At which biaxial strain in the (001) plane does the volume per atom of K2SnBr6 (Fm-3m) reach 31.837 Å³, within 0.050 Å³? Calculations with PBEsol in GPAW can answer this. Runs were possible at a fixed set of settings only. These were -1.6, -0.8, 0, +0.8 and +1.6 %.

The search begins at +1.6 %, with a result of 32.755 Å³. The current value is too high. Here the physics helps, since stretching a crystal usually gives it more volume. The next setting is therefore +0.8 %. It gives 32.555 Å³. A linear estimate from the last two results points to about −2.07 %. We run the closest setting, −1.6 %, and get 31.845 Å³. This is close enough to the target of 31.837 Å³. The search stops after three runs.